Finding the thickness of a film with (10-10) faces at which GaAs (wurtzite) has the desired band gap

This search concerns GaAs (wurtzite): which thickness of a film with (10-10) faces brings its band gap to 1.7 eV, within 0.1 eV? Each run is a calculation with PBEsol in VASP 6.6.1. The runs are restricted to the settings 3.5, 6.9, 10.4 and 13.9 Å. Intermediate values cannot be computed.

The first run, at 6.9 Å, gives 1.0 eV. The value is too low, but a single run does not indicate the direction. A second run at 3.5 Å gives 1.7 eV. Since this is within the tolerance, the search is closed, having taken two runs in total.